At what biaxial strain in the (001) plane does the volume per atom of Cd2Rh (P4/mmm) reach 20.53 Å³ within 0.03 Å³? Runs with WC in GPAW settle this. Calculations are available only at -0.8, 0, +0.8 and +1.6 %, so the answer must be chosen from these settings.

The first run, at 0 %, gives 20.36 Å³. Because stretching a crystal usually gives it more volume, a value that is too low calls for a move to +0.8 %. That setting gives 20.54 Å³. With this result inside the tolerance, the search stops. Interpolating between the calculated settings, 20.53 Å³ itself corresponds to roughly +0.756 %.